### Finding the biaxial strain in the (010) plane at which W3MoS8 (Imm2) reaches a target mean nearest-neighbour distance

Calculations with rev-vdW-DF2 in VASP are used to determine the biaxial strain in the (010) plane at which the mean nearest-neighbour distance of W3MoS8 (Imm2) equals 2.3959 Å, within a tolerance of 0.0009 Å. Calculations can be carried out only at the following settings: -3, -2, -1 and 0 %.

At 0 %, the calculation yields 2.4136 Å. The value obtained so far is too high. Since stretching a crystal usually moves its atoms apart, the next run uses -1 %, which gives 2.4074 Å. According to a straight line through the last two points, the target lies at roughly -2.9 %. At -3 %, the nearest available setting, the value is 2.3961 Å. This result lies within the tolerance of the target, and the search ends here.